Among 8 crystals that contain nickel, we look for a linear thermal expansion coefficient at 300 K of 12.4 ×10⁻⁶/K with a tolerance of 0.2 ×10⁻⁶/K. The linear thermal expansion coefficient at 300 K of each candidate is calculated with PET-OMAD-S in UPET, one at a time.

The table below lists the Debye temperature for each candidate. These values come from earlier calculations.

| candidate | structure | elastic Debye temperature (K) |
|---|---|---|
| Ni3Pb | Cu3Au type | 317.4 |
| HfNiSn | half-Heusler | 320.7 |
| Ni4Si5Ge3 | P-43m | 361.3 |
| InNiBi | half-Heusler | 211.2 |
| NiB | Cmcm | 653.4 |
| ZrHfNi4Si4 | Cmmm | 410.2 |
| ScNi2 | cubic Laves | 450.6 |
| TiNiRuSi2 | I-4m2 | 432.9 |

Among crystals that contain nickel, a higher Debye temperature mostly goes with a smaller linear thermal expansion coefficient at 300 K, as earlier results show. We use this to choose among the candidates. First, Ni4Si5Ge3 is calculated. The result is a linear thermal expansion coefficient at 300 K of 11.5 ×10⁻⁶/K. This is too low, so the next candidate should have a lower Debye temperature. We take Ni3Pb, whose Debye temperature is 317.4 K. It gives 12.3 ×10⁻⁶/K. This matches the target of 12.4 ×10⁻⁶/K within the tolerance, so this crystal is the one we are looking for.